This search looks for the strain along the line at right angles to a shortest lattice vector under uniaxial stress that gives Cu2WS4 (single layer) an electron affinity of 3.997 eV. The tolerance is 0.020 eV. Each run uses PBEsol in CP2K. Settings are fixed in advance. They are 0, +1, +2 and +4 %, and runs are possible at these only.

A first calculation at 0 % gives 3.899 eV. No setting lies past the one used first. That first value was too low. The search can therefore move in one direction only. It moves to +1 %, which gives 3.926 eV. A linear estimate from the last two runs points to about +3.6 %. The closest setting that can be used is +4 %. The result there is 4.044 eV. The last two runs define a straight line. It meets the target near +2.8 %. The run is made at +2 %, the nearest setting, and gives 3.960 eV. No available setting reaches 3.997 eV within the tolerance. The target lies between the results of +2 % and +4 %, which are neighbours. Of these, +2 % is closer, at 3.960 eV. The line joining the two results meets the target at about +2.9 %.

The table lists all runs described above. They appear in the order they were made.

```
strain (%)  electron affinity (eV)
0                            3.899
1                            3.926
4                            4.044
2                            3.960
```